### Al3CoNi2 (P-3m1): finding the right thickness of a film with (10-10) faces for a target mean nearest-neighbour distance

What thickness of a film with (10-10) faces puts the mean nearest-neighbour distance of Al3CoNi2 (P-3m1) at 2.412 Å? Within 0.002 Å is good enough. We try settings one by one with PBEsol in the unnamed plane-wave code. Runs are possible at 7, 10.5, 14 and 17.5 Å. That's the full list.

The first run is at 17.5 Å, and it gives 2.420 Å. The first run used the extreme setting. Its value came out too high. That leaves one direction. We try 14 Å and get 2.412 Å. Close enough to 2.412 Å. We can stop.